### Adjusting the shear strain between [001] and [110] to reach a target mean nearest-neighbour distance in Al2AsP (P-4m2)

Here we search for the shear strain between [001] and [110] that gives Al2AsP (P-4m2) a mean nearest-neighbour distance of 2.4038 Å, to within 0.0007 Å. The calculations are done with PET-MAD-S 1.6, using UPET. Only the following settings are open to us for calculations: 0, +1.5, +3 and +4.5 %. Any answer must come from one of these.

To start, we run the calculation at 0 %. It gives 2.4089 Å. With +3 %, the next run gives 2.3992 Å. We chose this setting because the first run, made at one end of the range, gave a value that was too high, which leaves only the settings on one side.

A linear estimate from the last two runs puts the target at about +1.6 %. The nearest setting we can use is +1.5 %, which gives 2.4042 Å. We have reached 2.4038 Å within the tolerance, and the search ends here.

For reference, here are all the runs from this example, listed in the order they were made.

| strain (%) | mean nearest-neighbour distance (Å) |
|---|---|
| 0 | 2.4089 |
| 3 | 2.3992 |
| 1.5 | 2.4042 |